Searching silver-doped crystals that contain platinum for a target change in volume per atom

We want to find, among 9 silver-doped crystals that contain platinum, one with a change in volume per atom of 0.281 %, give or take 0.030 %. Candidates are calculated one after another with r2SCAN in VASP 6.6.1. Earlier calculations give the following distances to the site's neighbours for the candidates.

| candidate | crystal structure | defect | mean distance to neighbours (Å) |
|---|---|---|---|
| AuPt3 | Cmmm | Ag-doped, cell of 32 atoms | 2.81 |
| Al2Pt | antifluorite | Ag-doped, cell of 24 atoms | 2.64 |
| MgPt5P | P4/mmm | Ag-doped, cell of 28 atoms | 2.83 |
| PtS | P4_2/mmc | Ag-doped, cell of 32 atoms | 2.45 |
| Hg2Pt | P4/mmm | Ag-doped, cell of 24 atoms | 2.86 |
| NiPtSi2 | P4mm | Ag-doped, cell of 32 atoms | 2.58 |
| PdPtSi | half-Heusler | Ag-doped, cell of 24 atoms | 2.53 |
| Pt | fcc | Ag-doped, cell of 27 atoms | 2.79 |
| PtIr | R-3m | Ag-doped, cell of 32 atoms | 2.78 |

Among silver-doped crystals that contain platinum, a larger distance to the site's neighbours has mostly gone with a smaller change in volume per atom in earlier results. We use this to choose the next candidate. A first calculation, for Ag-doped PtS, yields a change in volume per atom of 1.216 %. The result is too high. Choosing a larger distance to the site's neighbours, we take Ag-doped PtIr, whose distance to the site's neighbours is 2.78 Å, and get 0.261 %. The result meets the target of 0.281 %, so this is the crystal we wanted.